### Candidate search for a given band gap among crystals of space group Cm

Which of 9 crystals of space group Cm has a band gap of 0.906 eV, within 0.050 eV? The band gap is calculated with LDA in GPAW 26.7.0 for one candidate at a time. All crystal structures come from a prior relaxation with rev-vdW-DF2.

The table lists the mean atomic mass of each candidate, known beforehand.

```
candidate   mean atomic mass (u)
SnPbO2                     89.48
AlB2N3                     15.10
ZnPb3O4                    93.87
GeTe3S                     97.50
W2SeS3                     90.47
Mo2Te3S                   101.13
GaBi2SbTe6                137.50
Re4Te7S                   139.17
CdGeSn2O4                  60.81
```

Among crystals of space group Cm, a higher mean atomic mass mostly goes with a smaller band gap, according to earlier results. The search uses this.

1. First candidate: Mo2Te3S. Its band gap is 0.584 eV.
2. Below target. SnPbO2, whose mean atomic mass is lower at 89.48 u, gives 1.316 eV.
3. The last two results, joined by a straight line, place the target near a mean atomic mass of 96.01 u. GeTe3S, with 97.50 u, is closest of those left. Result: 0.000 eV.
4. By a linear estimate from the last two results, the target lies at about 91.98 u in mean atomic mass. Next is W2SeS3 (90.47 u): 0.912 eV.

This crystal matches the target of 0.906 eV. The search ends after four runs.